At which strain along [001] under uniaxial stress does the maximum zone-centre phonon frequency without LO shift of BN (zinc blende) reach 1066.2 cm⁻¹, within 1.0 cm⁻¹? Calculations with PBEsol+D3 in SIESTA are used to find out. The available settings are limited to 0, +1.2, +2.4 and +3.6 %.

We start at 0 %, which gives 1086.5 cm⁻¹. Run one used an extreme setting, and its value was too high. That leaves settings on one side only, and +2.4 % comes next, giving 1074.0 cm⁻¹.

The last two runs, joined by a straight line, suggest about +3.9 %. At +3.6 %, the nearest setting on offer, the result is 1065.9 cm⁻¹. This result is within tolerance, and the search is done.